**Finding the strain along [0001] under uniaxial stress at which MoN (NiAs type) reaches a wanted mean nearest-neighbour distance**

We look for the strain along [0001] under uniaxial stress at which MoN (NiAs type) has a mean nearest-neighbour distance of 2.164 Å (to within 0.001 Å), using PBE in VASP. Runs can be performed at -4.5, -3, -1.5 and 0 %, but not at any intermediate setting.

Starting at 0 %, we obtain 2.180 Å. So far the value is too high. We know that stretching a crystal usually moves its atoms apart, so the search continues with −1.5 % and obtains 2.171 Å. By a linear estimate the target lies near −2.7 %. The nearest setting we can use is −3 %, which gives 2.164 Å. That result meets the target of 2.164 Å within the tolerance, and we stop after three runs.

All the runs described above appear in the following table, in the order in which they were made.

| strain (%) | mean nearest-neighbour distance (Å) |
|---|---|
| 0 | 2.180 |
| −1.5 | 2.171 |
| −3 | 2.164 |